### Search over biaxial strain in the (001) plane for a target minimum direct gap of PbTiO3 (P4mm)

At which biaxial strain in the (001) plane does the minimum direct gap of PbTiO3 (P4mm) reach 2.034 eV, within 0.040 eV? PBE calculations in Quantum ESPRESSO 7.5 are used to find out. Before these calculations, the structures were relaxed with PBEsol. Runs are restricted to -1, 0, +1 and +2 %, with no intermediate settings possible.

We start at -1 % and obtain 2.626 eV.

Too high a value from the first run, made at the outermost setting, leaves one side to search. Running 0 % next yields 2.247 eV.

A linear estimate from the last two points gives about +0.6 %. The closest setting available, +1 %, gives 2.061 eV.

This meets the target within the tolerance, which ends the search.